### Candidate search for a specified electron–phonon coupling constant among crystals that contain germanium

This search looked for a crystal among 11 crystals that contain germanium whose electron–phonon coupling constant was 0.34 to within 0.01. Each candidate was calculated separately with PBEsol in the unnamed plane-wave code.

Earlier calculations had already given Drude plasma energy for every candidate. These values are listed below.

```
candidate   structure  Drude plasma energy (eV)
TiNbSiGe         Cmm2                     4.693
TiGe             Cmcm                     2.725
WMoSi3Ge         P4mm                     2.540
Ni2Pt2SiGe       P4mm                     3.542
HfTaV2Ge2        P4mm                     3.602
CaSi2Ge2        P-3m1                     4.554
TiNbSi3Ge          C2                     4.172
LaAl2Ge2        P-3m1                     4.401
RuMoGe          P-6m2                     4.880
PtWGe2        Heusler                     5.057
BaCuGe3          I4mm                     4.885
```

For crystals that contain germanium, earlier results indicated that electron–phonon coupling constant mostly rose with Drude plasma energy, with a higher Drude plasma energy giving a larger electron–phonon coupling constant. Candidates were chosen accordingly.

Starting with CaSi2Ge2, the result was 0.36.

The value was too high. The search moved to a lower Drude plasma energy with TiNbSi3Ge (4.172 eV), which gave 0.19.

A straight line through the last two results gave about 4.509 eV for the Drude plasma energy at the target. The candidate left closest to this was LaAl2Ge2, at 4.401 eV, and it gave 0.34.

This crystal was within the tolerance of the target, and the search ended after three runs.